We sought the biaxial strain in the (11-20) plane at which the mean nearest-neighbour distance of Y2SO2 (P-3m1) reaches 2.378 Å, within 0.001 Å, using PET-OMat-S calculations in UPET. Within this study, runs can be made at -1, 0, +1 and +2 % and at no other setting.

At 0 %, the initial calculation yields 2.394 Å. At this stage the result was too high. It is known that stretching a crystal usually moves its atoms apart, so -1 % was chosen next, giving 2.378 Å. The result agrees with the target of 2.378 Å within the tolerance, so the search stopped here.